## Finding the pressure that gives Hf2GeO6 (C222) a chosen density

Calculations with PBEsol in VASP are used to find out at which pressure the density of Hf2GeO6 (C222) equals 4.474 g/cm³, within 0.006 g/cm³. Only the following settings are available for runs: 0, 0.5, 1 and 2 GPa.

A first calculation at 1 GPa yields 4.527 g/cm³. Here pressure raises the density. With the value so far too high, that places the next run at 0 GPa, and the result there is 4.472 g/cm³. The value falls within the tolerance, so no further runs are needed. In all, the search took two runs. For the exact value of 4.474 g/cm³, interpolation between the runs gives a setting of about 0.036 GPa.